Which crystal has a shear modulus of 21 GPa, within 1 GPa? There are 15 crystals that contain mercury to choose from. We calculate the shear modulus for one at a time, with MACE-MPA-0 in MACE 0.3.16.

Earlier calculations give the mean nearest-neighbour distance of each candidate. They are listed below.

```json
[
  {"candidate": "MgHgPb2As4 (I-4)", "mean nearest-neighbour distance (Å)": 2.6767},
  {"candidate": "Zn5Hg3S8 (P3m1)", "mean nearest-neighbour distance (Å)": 2.3953},
  {"candidate": "Cs2Y2Hg2SeS5 (Amm2)", "mean nearest-neighbour distance (Å)": 2.7598},
  {"candidate": "CdHgC2O6 (R-3)", "mean nearest-neighbour distance (Å)": 1.5139},
  {"candidate": "Zn4Cd3HgSe8 (R3m)", "mean nearest-neighbour distance (Å)": 2.5424},
  {"candidate": "CaHgGeSe3 (P-6)", "mean nearest-neighbour distance (Å)": 2.6542},
  {"candidate": "Cd4HgTe5 (Imm2)", "mean nearest-neighbour distance (Å)": 2.8770},
  {"candidate": "Cd2Hg2TeS3 (P3m1)", "mean nearest-neighbour distance (Å)": 2.6282},
  {"candidate": "Zn2BeHgS4 (P3m1)", "mean nearest-neighbour distance (Å)": 2.2912},
  {"candidate": "MgHgS2 (P-4m2)", "mean nearest-neighbour distance (Å)": 2.5068},
  {"candidate": "CdHg4S5 (I-4m2)", "mean nearest-neighbour distance (Å)": 2.5919},
  {"candidate": "GdCdHg (P6_3/mmc)", "mean nearest-neighbour distance (Å)": 3.0328},
  {"candidate": "ZnHgSe2 (Pna2_1)", "mean nearest-neighbour distance (Å)": 2.5433},
  {"candidate": "Hf2ZnHgO6 (R3)", "mean nearest-neighbour distance (Å)": 2.0588},
  {"candidate": "Zn2HgSeS2 (P3m1)", "mean nearest-neighbour distance (Å)": 2.4310}
]
```

What do earlier results tell us? For crystals that contain mercury, the shear modulus is mostly lower when the mean nearest-neighbour distance is larger. We pick candidates with this in mind. First we calculate Zn5Hg3S8. This gives 24 GPa. The result lies above the target. So we turn to Zn4Cd3HgSe8, which has a larger mean nearest-neighbour distance of 2.5424 Å. Its value is 17 GPa. A linear estimate from the last two results gives a mean nearest-neighbour distance of about 2.4583 Å. Among the crystals left, Zn2HgSeS2 is nearest, at 2.4310 Å. There we get 21 GPa. This matches the target of 21 GPa, so this crystal is the answer.